Crystals that contain aluminium: screening for a target band gap

This entry records a search among 11 crystals that contain aluminium for one with a band gap of 2.09 eV, to within 0.09 eV. Candidates are calculated one after another using SCAN in VASP. The mean atomic mass is already known for every candidate and is listed below.

```
candidate  structure  mean atomic mass (u)
InAlN2           R3m                    42
MgZrAl2O6     P4/mmm                    27
NbAl5Co4      P4/mmm                    46
AlIn2N3        I-4m2                    50
AlBSb2           R3m                    70
TiAl5Cu       P4/mmm                    35
SrZrAl2O6     P4/mmm                    33
TiAl           P-3m1                    37
Y2Sc5AlN8       C222                    34
AlH2F         P4/mmm                    12
Al2Ru3Mo3        R32                    81
```

Previous results for crystals that contain aluminium point to an opposing tendency, namely that a higher mean atomic mass mostly accompanies a smaller band gap. This informs the choice.

Starting with AlH2F, the result was 3.07 eV. Too high. Following the rule of thumb, MgZrAl2O6 was chosen next for its higher mean atomic mass of 27 u, and it gave 2.34 eV. Drawing a straight line through the previous two results pointed to a mean atomic mass of about 32 u. Among those left, SrZrAl2O6 (33 u) was closest. Its result was 2.13 eV. The result matches the target of 2.09 eV, so this is the crystal that was looked for. The search took three runs.